### How to pick, from films that contain phosphorus, a crystal with a chosen ionisation energy

The task is to pick, from 12 films that contain phosphorus, the one whose ionisation energy is 4.96 eV within 0.08 eV. We work through the candidates one by one, using PBE in VASP.

The following table collects the mean nearest-neighbour distance of each candidate from earlier calculations.

| candidate | crystal structure | film | mean nearest-neighbour distance (Å) |
|---|---|---|---|
| K3P(0001) | P6_3/mmc | 5.1 Å | 3.4236 |
| GaInAsP(100) | Pmn2_1 | 6.2 Å | 2.4412 |
| In3P2N(110) | – | 13 Å, N at the surface | 2.3804 |
| GaIn2AsP2(100) | Imm2 | 8.3 Å | 2.4562 |
| In3AsP2(110) | – | 13 Å, As at the surface | 2.5700 |
| Al4Bi2SbP(11-20) | P3m1 | 10.8 Å | 2.5883 |
| Ca4AsPI2(010) | C2/m | 6.5 Å | 2.9139 |
| Mg2PBr(11-20) | R3m | 16.9 Å | 2.4866 |
| AgPS3(110) | C2/m | 5.7 Å | 2.1195 |
| Ga5As3P2(11-20) | R3m | 8.0 Å | 2.4044 |
| BP(11-20) | wurtzite | 8.0 Å | 1.9131 |
| In3SbP2(010) | Imm2 | 13.1 Å | 2.6180 |

When we look at earlier results for films that contain phosphorus, a larger mean nearest-neighbour distance tends to go with a lower ionisation energy. That gives us a sensible way to choose. To begin, we take Ga5As3P2(11-20), which gives 5.11 eV. The result is above the target. Following the rule of thumb, we move to a larger mean nearest-neighbour distance and choose GaIn2AsP2(100) (2.4562 Å), which gives 5.18 eV. Against our expectation, GaIn2AsP2(100) gives a result further from the target. Clearly more than the mean nearest-neighbour distance matters here, and we carry on. To bring the value down toward the target, we try In3AsP2(110), with a larger mean nearest-neighbour distance of 2.5700 Å. The result is 4.95 eV. We are now close enough to the target of 4.96 eV, and this crystal is the one we wanted.